Searching crystals of space group P4/mmm for a chosen maximum zone-centre phonon frequency without LO shift

The task is to find which of 15 crystals of space group P4/mmm comes to a maximum zone-centre phonon frequency without LO shift of 512 cm⁻¹, allowing 20 cm⁻¹. The candidates are calculated with r2SCAN in the unnamed plane-wave code, one at a time. Earlier calculations give the mean nearest-neighbour distance for every candidate, as shown in the following table.

| candidate | mean nearest-neighbour distance (Å) |
|---|---|
| ZrNbN2 | 2.2482 |
| Sr6SeCN2 | 2.7015 |
| Ta2PtW | 2.7922 |
| ZrHfN2 | 2.2767 |
| HfTaNb2C4 | 2.2553 |
| FeNi | 2.5063 |
| CoPt | 2.6568 |
| HfTiAsC | 2.4016 |
| TiTaNb2C4 | 2.2209 |
| NbMo3 | 2.7575 |
| NiPt | 2.6193 |
| Y2ZnPt | 3.0310 |
| CaPd5Se | 2.6382 |
| InPd2Sn | 2.8397 |
| HfTi3 | 2.9223 |

Earlier results for crystals of space group P4/mmm show that those with a larger mean nearest-neighbour distance mostly have a lower value of the maximum zone-centre phonon frequency without LO shift. This was used to guide the choice of candidates.

The first candidate is InPd2Sn, and its maximum zone-centre phonon frequency without LO shift comes out as 171 cm⁻¹.

Since the result is below the target, a crystal with a smaller mean nearest-neighbour distance is chosen next. This is ZrHfN2, whose mean nearest-neighbour distance is 2.2767 Å, and it gives 509 cm⁻¹.

Since this lies within the tolerance, this crystal is the one being searched for.